Locating the strain along [001] under uniaxial stress at which VMo3P4 (Pmm2) attains a given volume per atom

For VMo3P4 (Pmm2), the question is which strain along [001] under uniaxial stress brings the volume per atom to 14.443 Å³, within 0.010 Å³. This is answered by calculations with PBE in GPAW. Runs are limited to 0, +1, +2 and +3 %, and no intermediate settings are available.

A first calculation is made at 0 % and gives 14.294 Å³.

So far the value is too low. It is known that stretching a crystal usually gives it more volume. The search therefore moves to +1 %, which gives 14.367 Å³.

The last two results define a straight line that meets the target at about +2.0 %. At +2 %, the nearest setting available, the value is 14.441 Å³.

With this, the target of 14.443 Å³ is met within the tolerance, and the search stops here.